A search among films that contain phosphorus for a crystal with a given electron affinity

Among 15 films that contain phosphorus, we seek one whose electron affinity equals 4.1 eV within 0.1 eV, evaluating the candidates one after another with HSE06 in VASP. Before these calculations, the structures had been relaxed with PBEsol.

Earlier calculations provide the band gap for every candidate, as summarised below.

```
candidate	crystal structure	film	band gap (eV)
GaInAsP(11-20)	R3m	8.1 Å	1.86
AlGa2In2P5(010)	Imm2	6.0 Å	0.83
AlGa4As4P(100)	I-4m2	8.0 Å	1.72
MgZnPI(11-20)	P3m1	6.4 Å	2.49
GaInSbP(11-20)	P3m1	8.4 Å	1.72
In2CuPS2(100)	I-4m2	4.0 Å	1.89
Ga4InP5(11-20)	R3m	3.9 Å	2.53
Al2AsP(11-20)	R3m	17.8 Å	1.65
Al2SbP(11-20)	R3m	8.2 Å	1.49
In2AsP(11-20)	R3m	8.4 Å	1.78
In3As2P(100)	Imm2	8.5 Å	1.71
AlP(110)	–	10 Å, P at the surface	1.66
Cd2PCl(11-20)	P3m1	8.6 Å	1.70
Al4As3P(10-10)	–	14 Å, P at the surface	2.27
In20Sb2As3P15(11-20)	–	10 Å, Sb at the surface	1.53
```

For films that contain phosphorus, earlier results indicate that the electron affinity is mostly smaller where the band gap is larger, and the search made use of this.

1. The search starts with Ga4InP5(11-20), for which the electron affinity is 3.5 eV.
2. Since the result lies below the target, we turn to a crystal with a smaller band gap, namely In2CuPS2(100) (1.89 eV), which yields 3.8 eV.
3. This is too low, so a crystal with a smaller band gap comes next: In20Sb2As3P15(11-20), whose band gap is 1.53 eV. It gives 3.9 eV.
4. With the result too low, the search moves to Al2SbP(11-20), whose band gap of 1.49 eV is smaller, and obtains 4.1 eV.

That places it within the tolerance, and the search concludes after four runs.